Using Tersoff in LAMMPS, the biaxial strain in the (001) plane is varied until the density of C (diamond) lies within 0.010 g/cm³ of 3.645 g/cm³. The available settings were limited to -2, -1, 0, +1 and +2 %.

With the setting at 0 %, the first result is 3.519 g/cm³. It is known that stretching a crystal usually lowers its density. With the current value too low, this points to −1 %, and the result there is 3.583 g/cm³.

According to a straight line through the two latest runs, the target should be met near −2.0 %. The nearest setting, −2 %, gives 3.647 g/cm³. With this value inside the tolerance, the search stops after three runs.